**Finding the pressure that gives NaIO4 (I4_1/a) a target band gap**

The target is a band gap of 1.95 eV (within 0.01 eV) for NaIO4 (I4_1/a). Calculations with PW91 in GPAW locate the required pressure. Crystal structures were relaxed beforehand with PBE. The accessible settings are limited to 0, 3, 6 and 12 GPa.

At 0 GPa, the initial calculation yields 2.11 eV. Starting from the outermost setting produced a result that was too high. This leaves one side of the range, and 3 GPa is tried next, giving 2.05 eV.

Linear estimation from the last two points suggests about 8.0 GPa, so 6 GPa is run next, yielding 2.00 eV. The last step went the right way but not far enough, so 12 GPa is next. It gives 1.95 eV. The result agrees with the target of 1.95 eV within the tolerance, and the search is complete.

For reference, each run is given below in chronological order.

| pressure (GPa) | band gap (eV) |
|---|---|
| 0 | 2.11 |
| 3 | 2.05 |
| 6 | 2.00 |
| 12 | 1.95 |